Finding a crystal with a chosen density among crystals that contain aluminium

Calculations with PBEsol in the unnamed code are used to find, among 9 crystals that contain aluminium, one whose density is 3.33 g/cm³ within 0.10 g/cm³. Candidates are taken one at a time.

Each candidate is listed below together with its mean atomic mass, which is already known.

| candidate | mean atomic mass (u) |
|---|---|
| AlGa3Sb4 (Amm2) | 90.40 |
| AlNi (P4/mmm) | 42.84 |
| Ti3AlN (Pm-3m) | 36.92 |
| AlB2 (P6/mmm) | 16.20 |
| Al3BC (P6_3/mmc) | 20.75 |
| AlBiO3 (cubic perovskite) | 56.79 |
| TiAl3 (P1) | 32.20 |
| AlCr2 (I4/mmm) | 43.66 |
| AlN (Pm-3n) | 20.49 |

Among crystals that contain aluminium, a higher mean atomic mass has mostly gone with a higher density in earlier results, and the choice of candidates is guided by this.

1. For AlCr2, the first candidate, the density comes out at 5.94 g/cm³.
2. The result is above the target, which points to a crystal with a lower mean atomic mass. AlB2, whose mean atomic mass is 16.20 u, gives 3.18 g/cm³.
3. A linear estimate based on the last two results puts the required mean atomic mass at about 17.69 u. The nearest candidate left is AlN, with 20.49 u, and the calculation gives 2.68 g/cm³.
4. The value for AlN departs from the target, contrary to expectation from its mean atomic mass. Other factors play a part, and the search proceeds. Since the result falls short of the target, TiAl3 is chosen next for its higher mean atomic mass of 32.20 u. Its value is 3.36 g/cm³.

The search therefore ends here, after four runs, with this crystal as the answer.